Screening crystals of space group R-3 that contain oxygen by minimum direct gap

We look among 8 crystals of space group R-3 that contain oxygen for one whose minimum direct gap is 2.36 eV, to within 0.10 eV. Each candidate is calculated separately with optB88-vdW in SIESTA. From earlier calculations, the formation energy of each candidate is already known:

| candidate | formation energy (eV/atom) |
|---|---|
| CdTiO3 | −2.64 |
| LiBiO3 | −1.30 |
| CaTiO3 | −3.55 |
| Li2MoGeO6 | −2.13 |
| MgGeO3 | −2.33 |
| NaBiO3 | −1.27 |
| SiSn3O8 | −1.95 |
| TiZnO3 | −2.77 |

For crystals of space group R-3 that contain oxygen, earlier results point one way: a higher formation energy mostly comes with a smaller minimum direct gap. The choice of candidate follows this.

1. The first run, for SiSn3O8, gives 0.70 eV.
2. Since that is too low, we pick a crystal with a lower formation energy, namely TiZnO3 at −2.77 eV/atom. It gives 3.14 eV.
3. Linear estimate from the last two results: a formation energy of about −2.51 eV/atom. The closest remaining candidate is CdTiO3 (−2.64 eV/atom). Result: 3.05 eV.
4. The result is above the target, so we move to a higher formation energy. Li2MoGeO6 has −2.13 eV/atom and gives 2.38 eV.

That matches the target of 2.36 eV, so this crystal is the one, found after four runs.